### Screening of point defects in crystals that contain strontium for a target substitution energy

The aim was to identify, among 11 point defects in crystals that contain strontium, a crystal whose substitution energy equals 4.7 eV to within 0.3 eV. Calculations at the SevenNet-l3i5 level were run with SevenNet 0.13.0 for one candidate at a time.

The candidates are listed below together with their change in volume per atom, taken from earlier calculations.

```
candidate     crystal structure                      defect  change in volume (%)
SrCuSb                 P6_3/mmc  Se-doped, cell of 24 atoms                −0.818
Sr4SnO6                    R-3c  Ge-doped, cell of 44 atoms                −1.396
SrPdPtAs2                  Cmme  Ag-doped, cell of 30 atoms                 1.041
SrLiTiH6                  F-43m   V-doped, cell of 36 atoms                −1.443
SrF2                   fluorite   O-doped, cell of 24 atoms                 1.843
Sr3Ti2SnO9               P4/mmm   P-doped, cell of 30 atoms                16.306
SrHfO3                   I4/mcm  Zr-doped, cell of 40 atoms                 0.422
SrCaRu2O6                  Amm2   P-doped, cell of 30 atoms                 3.879
BaSrTi2O6                  I4mm   P-doped, cell of 40 atoms                 3.839
Sr2Ti2Sb2OF2             I4/mmm   S-doped, cell of 36 atoms                −1.603
Sr3ZrTi2O9                P-3m1  Bi-doped, cell of 45 atoms                 3.890
```

For point defects in crystals that contain strontium, it was found earlier that the substitution energy is mostly higher where the change in volume per atom is larger. This trend is used in selecting candidates.

A first calculation for P-doped BaSrTi2O6 gave 6.5 eV. A result above the target was obtained, so Ag-doped SrPdPtAs2 was selected, having a smaller change in volume per atom of 1.041 %. The calculation gave 1.3 eV. A result below the target was obtained, so O-doped SrF2 was selected, having a larger change in volume per atom of 1.843 %. The calculation gave 4.6 eV. The target of 4.7 eV is thus met within the tolerance, and the search is concluded after three runs.